## Effect of pressure on the width of the top valence band of ZnSiP2 (chalcopyrite)

At which pressure does the width of the top valence band of ZnSiP2 (chalcopyrite) reach 2.10 eV, within 0.04 eV? Calculations with r2SCAN in the unnamed plane-wave code answer this. The data set covers -2, -1, 0, 1.8, 4.2, 9, 18, 30, 45 and 60 GPa and no other settings.

At 0 GPa, the first run gives 1.27 eV. This is too low. One run does not show which way to go, so a second run is made at 30 GPa. It gives 1.76 eV.

A linear estimate places the target at about 50.8 GPa. So the next run is at 45 GPa, which gives 1.93 eV. Drawing a straight line through the last two results puts the target near 60.0 GPa. The closest setting we can use is 60 GPa. The result is 2.09 eV. This is close enough to 2.10 eV. The search is complete.